**Which of the crystals that contain strontium has the wanted minimum direct gap**

The target is a minimum direct gap of 3.7 eV, with a tolerance of 0.2 eV. The candidates are 13 crystals that contain strontium. The minimum direct gap comes from HSE06@PBE calculations in GPAW 26.7.0, one crystal at a time. Before these calculations, each structure had been relaxed with PBEsol. Known values of mean atomic mass for the candidates:

```
candidate              mean atomic mass (u)
Sr2SnS4 (Ama2)                           60
NaSr2IO6 (Fm-3m)                         42
NaSr2BrO6 (Fm-3m)                        37
BaSrZrHfO6 (F-43m)                       59
BaSrPI (R3m)                             96
Sr2ZrGeO6 (Fm-3m)                        44
SrMgSe2 (R-3m)                           67
Sr3SbP (Pmm2)                            83
Sr6SbPN2 (P4/mmm)                        71
SrZr2Nb2Pb2O12 (R-3m)                    56
BaSrHf2O6 (Fm-3m)                        68
Sr3SeO2 (P-3m1)                          62
Sr2ZrPbO6 (Fm-3m)                        57
```

Within crystals that contain strontium, the minimum direct gap is mostly smaller where the mean atomic mass is higher. Earlier results show this trend. It guides which candidate comes next.

SrMgSe2 is calculated first. It gives 3.3 eV. Below the target. The search turns to Sr3SeO2, whose mean atomic mass is 62 u, a lower value. Its result is 2.9 eV. Sr3SeO2 did not behave as the rule of thumb expects. Its result went further from the target. So the mean atomic mass alone does not decide. Since the result falls short of the target, the next candidate has a lower mean atomic mass. This is SrZr2Nb2Pb2O12 (56 u), which gives 4.1 eV. This is too high. A crystal with a higher mean atomic mass is next: Sr2SnS4, with 60 u. It gives 3.6 eV. That is close enough to 3.7 eV. This crystal is the one looked for.